The goal is to find which of 12 crystals that contain chlorine has a formation energy of -1.0489 eV/atom, within 0.0900 eV/atom. The formation energy is calculated with vdW-DF-cx in SIESTA, one candidate at a time.

Earlier calculations give the volume per atom for every candidate. We collect them in the following table.

| candidate | volume per atom (Å³) |
|---|---|
| LaYCl6 (P-6) | 24.6 |
| ZrPCl (P-4m2) | 21.2 |
| HfCl4 (P2/c) | 26.9 |
| PdBrCl (R3m) | 21.7 |
| AlAgNCl (R3m) | 19.5 |
| Zn2NCl (P3m1) | 16.5 |
| K4ZnHgCl8 (Pm) | 29.3 |
| Ba2Cl2O (Ibam) | 28.3 |
| Rb4ZnHgCl8 (Pm) | 31.2 |
| TiCl4 (P2/c) | 24.7 |
| KAlNCl (R3m) | 25.9 |
| K3LaCl6 (Fm-3m) | 36.8 |

We use a trend to guide the search. For crystals that contain chlorine, earlier results link a larger volume per atom to a lower formation energy in most cases. The search begins with TiCl4. Its formation energy is -1.8961 eV/atom. The last result is below the target. So I looked for a smaller volume per atom. ZrPCl has a volume per atom of 21.2 Å³ and gives -1.0271 eV/atom. This crystal meets the target. No further candidates need to be checked.